### On locating a prescribed elastic constant C11 among crystals with the rutile structure

The following question is considered: which of 11 crystals with the rutile structure has an elastic constant C11 of 304.5 GPa, within 10.0 GPa? The elastic constant C11 is obtained with PBE in VASP 6.6.1, one candidate after another. Values of the mean nearest-neighbour distance are available from earlier calculations for all candidates and are summarised in the following table.

| candidate | mean nearest-neighbour distance (Å) |
|---|---|
| TeO2 | 2.179 |
| GeO2 | 1.901 |
| SiO2 | 1.775 |
| TiO2 | 1.960 |
| ZnF2 | 2.067 |
| SnO2 | 2.092 |
| PbO2 | 2.207 |
| RuO2 | 1.955 |
| WO2 | 1.984 |
| VO2 | 1.926 |
| NbO2 | 2.029 |

The choice is guided by a trend seen in earlier results for crystals with the rutile structure: among them, a larger mean nearest-neighbour distance mostly goes with a lower elastic constant C11.

The calculation is first performed for RuO2, yielding an elastic constant C11 of 293.2 GPa. This result is too low, so a crystal with a smaller mean nearest-neighbour distance is taken next: VO2, with a mean nearest-neighbour distance of 1.926 Å. It gives 300.3 GPa. This crystal is therefore the one that was sought, and the search ends.